### Point defects in crystals that contain hydrogen: search by substitution energy

Problem: which of 13 point defects in crystals that contain hydrogen has a substitution energy of 1.239 eV within 0.100 eV? The substitution energy is calculated one candidate at a time with r2SCAN in VASP.

The distance to the site's neighbours of each candidate is known from earlier calculations and is listed below.

| candidate | crystal structure | defect | mean distance to neighbours (Å) |
|---|---|---|---|
| GaHO2 | Pmn2_1 | Ge-doped, cell of 32 atoms | 2.0805 |
| CaH2CClO3 | C2/m | Sc-doped, cell of 32 atoms | 2.3015 |
| BaScGeH | P-6m2 | La-doped, cell of 32 atoms | 2.5490 |
| BaGa2H2 | P-3m1 | Al-doped, cell of 30 atoms | 1.6835 |
| LuH2 | fluorite | Y-doped, cell of 24 atoms | 2.2213 |
| BaH2 | Pnma | Sc-doped, cell of 24 atoms | 2.3719 |
| RbLi2H3 | P-3m1 | Mg-doped, cell of 24 atoms | 2.0611 |
| Ba3SrH6Se12N2 | P-6 | P-doped, cell of 24 atoms | 1.6225 |
| TiH2 | fluorite | W-doped, cell of 48 atoms | 1.8758 |
| Na2PHO4 | P2_1 | N-doped, cell of 32 atoms | 1.6020 |
| CdH2O2 | – | F-doped, sheet, cell of 35 atoms | 0.9491 |
| KHF2 | I4/mcm | Rb-doped, cell of 32 atoms | 2.8242 |
| SrCaOsH6 | F-43m | Co-doped, cell of 36 atoms | 1.6025 |

In earlier results for point defects in crystals that contain hydrogen, the substitution energy mostly falls as the distance to the site's neighbours rises: a larger distance to the site's neighbours goes with a lower substitution energy. The candidates are chosen accordingly. The first run, on N-doped Na2PHO4, yields 5.246 eV. The value is above the target, which calls for a larger distance to the site's neighbours. Rb-doped KHF2, at 2.8242 Å, gives 0.101 eV. A linear estimate gives about 2.5539 Å for the distance to the site's neighbours required. Among the candidates not yet calculated, La-doped BaScGeH is closest at 2.5490 Å. Its result is 0.020 eV. Deviation: the result for La-doped BaScGeH lies further from the target, although its distance to the site's neighbours suggested otherwise. The distance to the site's neighbours is not decisive by itself. The search is continued. Since the value lies below the target, Ge-doped GaHO2 is chosen for its smaller distance to the site's neighbours of 2.0805 Å. It yields 3.008 eV. A straight line through the last two results puts the target at a distance to the site's neighbours of about 2.3579 Å. Of the crystals left, Sc-doped BaH2 comes nearest, with 2.3719 Å, and gives 1.230 eV. This crystal is the one sought, and the search ends after five runs.